A shear modulus of 60.1 GPa, within 5.0 GPa, is wanted from one of 12 crystals of space group P4/mmm that contain nitrogen. Calculations with MACE-MPA-0 in MACE 0.3.16 test the candidates one after another. Earlier calculations give the formation energy of each candidate:

```
candidate  formation energy (eV/atom)
ZrRuN2                         -0.638
Li5ZrAs2N                      -0.759
Ca3GaN3                        -0.739
Mn6Hg2CN                       -0.019
HfCrCN                         -0.809
Cu6PdRhN2                       0.210
Li5HfAs2N                      -0.789
ZrHfMo2N4                      -1.001
Li5TiAs2N                      -0.678
ScAlN2                         -1.429
TiCrN2                         -1.077
Ti2NbMoN4                      -1.171
```

A guide for crystals of space group P4/mmm that contain nitrogen: when the formation energy is higher, the shear modulus is mostly lower. Earlier results show this. Starting with ZrRuN2, we obtain 70.8 GPa. The result exceeds the target, so a higher formation energy is needed. Mn6Hg2CN has -0.019 eV/atom and gives 73.8 GPa. The result for Mn6Hg2CN moved away from the target, against the rule of thumb. So formation energy is not all that counts. The search goes on. We need to come down, so we choose Cu6PdRhN2, whose formation energy is higher, at 0.210 eV/atom. This gives 56.6 GPa. That matches the target of 60.1 GPa. The search ends here.